## Tuning the maximum atomic spin moment of Fe (I4/mmm) by biaxial strain in the (100) plane

For Fe (I4/mmm), the aim is a maximum atomic spin moment of 1.403 μB within 0.020 μB, reached by varying the biaxial strain in the (100) plane. The runs use PBE in Quantum ESPRESSO 7.5. Calculations are available only at the settings -3, -2, -1 and 0 %.

The opening run is made at 0 % and gives 1.601 μB. The value from the first run, made at the end of the available range, is too high. The search accordingly moves to the settings that remain on one side, beginning with −1 %, which gives 1.524 μB. The last two runs, joined by a straight line, point to roughly −2.6 %. At −3 %, the closest setting that can be used, the result is 1.347 μB. Following a straight line through the two latest results leads to about −2.4 %. The nearest setting, −2 %, produces 1.440 μB. Between the neighbouring settings −3 % and −2 % the result passes the target of 1.403 μB, yet neither value is within the tolerance. The best available approximation is −2 %, which gives 1.440 μB. Linear interpolation places the target at roughly −2.4 %.